This search runs through 13 crystals of space group P-6 one by one. It stops at a density of 7.24 g/cm³, within 0.40 g/cm³. All calculations use PET-MAD-S 1.6 in UPET. The mean atomic mass of all candidates is already at hand:

```json
[
  {"candidate": "La2Br3Cl3", "mean atomic mass (u)": 78.0},
  {"candidate": "SrTiZn6Ge3", "mean atomic mass (u)": 67.8},
  {"candidate": "Hf3Rh3SiGe2", "mean atomic mass (u)": 113.1},
  {"candidate": "Pd6Si2Ge", "mean atomic mass (u)": 85.3},
  {"candidate": "Ge3Sn3P5N3", "mean atomic mass (u)": 55.1},
  {"candidate": "Ta2NbN3", "mean atomic mass (u)": 82.8},
  {"candidate": "TaMoC2", "mean atomic mass (u)": 75.2},
  {"candidate": "ZnW6SiSe6", "mean atomic mass (u)": 119.3},
  {"candidate": "ZrTaN2", "mean atomic mass (u)": 75.0},
  {"candidate": "La2I3Br3", "mean atomic mass (u)": 112.3},
  {"candidate": "TaNbVN3", "mean atomic mass (u)": 61.1},
  {"candidate": "Ga2Pt6Ge", "mean atomic mass (u)": 153.6},
  {"candidate": "HfWN2", "mean atomic mass (u)": 97.6}
]
```

Earlier results cover crystals of space group P-6. In these, the density is mostly higher where the mean atomic mass is higher. The search uses this as a guide.

The first candidate is Ga2Pt6Ge. Its density comes out at 16.56 g/cm³. The value lies above the target. A candidate with a lower mean atomic mass is needed. Ta2NbN3, at 82.8 u, gives 11.96 g/cm³. The result is too high. Next is Ge3Sn3P5N3, with a lower mean atomic mass (55.1 u). It gives 4.50 g/cm³. The linear estimate calls for a mean atomic mass near 65.3 u. The closest remaining candidate is SrTiZn6Ge3, with 67.8 u. The result is 6.47 g/cm³. A straight line through the last two results points to a mean atomic mass of roughly 72.8 u. Among those left, ZrTaN2 is nearest with 75.0 u. Its result is 10.29 g/cm³. The search ends without a match. Based on the results so far and the rule that guided the search, the wanted crystal should have a mean atomic mass between 67.8 u and 75.0 u. No untried candidate falls in that range. The closest result was that of SrTiZn6Ge3, at 6.47 g/cm³.